## Finding the biaxial strain in the (0001) plane at which InAs (wurtzite) reaches a set density

At which biaxial strain in the (0001) plane does the density of InAs (wurtzite) reach 5.438 g/cm³, within 0.010 g/cm³? We answer this with SevenNet-0 calculations in SevenNet. We can only run the calculations at -2, -1, 0, +1 and +2 %.

Run one is at +1 %. It gives 5.255 g/cm³. So far the result is too low. We know that stretching a crystal usually lowers its density, so the next run uses 0 %. It gives 5.316 g/cm³. The linear estimate from the last two runs puts the target near −2.0 %. We run at −2 %, the closest setting available, and get 5.442 g/cm³. The value lies within the tolerance of the target, so no further runs are needed.